**Maximum gap near the Fermi level search among tin-doped crystals**

Goal: a maximum gap near the Fermi level of 3.02 eV, within 0.10 eV, among 11 tin-doped crystals. Method r2SCAN, program VASP, one crystal per run. Earlier calculations give the following distance to the site's neighbours for the candidates.

```
candidate  crystal structure                      defect  mean distance to neighbours (Å)
Al2SbP                   R3m  Sn-doped, cell of 28 atoms                             2.60
Al5InSb6                  Pm  Sn-doped, cell of 24 atoms                             2.67
AlGa3Sb4                Amm2  Sn-doped, cell of 32 atoms                             2.62
Al2GaN3                   Cm  Sn-doped, cell of 36 atoms                             2.14
YSc4N5                  C2/m  Sn-doped, cell of 30 atoms                             2.27
Al2AsP                    Cm  Sn-doped, cell of 36 atoms                             2.57
Al3InSbP3               Pmm2  Sn-doped, cell of 32 atoms                             2.57
Al4GeO8                 C2/m  Sn-doped, cell of 26 atoms                             2.16
GaAlAs2                  R3m  Sn-doped, cell of 28 atoms                             2.65
YVO4                I4_1/amd  Sn-doped, cell of 36 atoms                             1.93
AlGa2Sb3                  Pm  Sn-doped, cell of 24 atoms                             2.85
```

Guide for the search: in earlier results for tin-doped crystals, maximum gap near the Fermi level mostly falls as distance to the site's neighbours rises, a larger distance to the site's neighbours going with a smaller maximum gap near the Fermi level.

Sn-doped YVO4 first. Result 3.31 eV.

Above target, so larger distance to the site's neighbours next: Sn-doped Al2GaN3, distance to the site's neighbours 2.14 Å, gives 3.05 eV.

That meets the target of 3.02 eV, so this crystal is the one looked for. Stopped after two runs.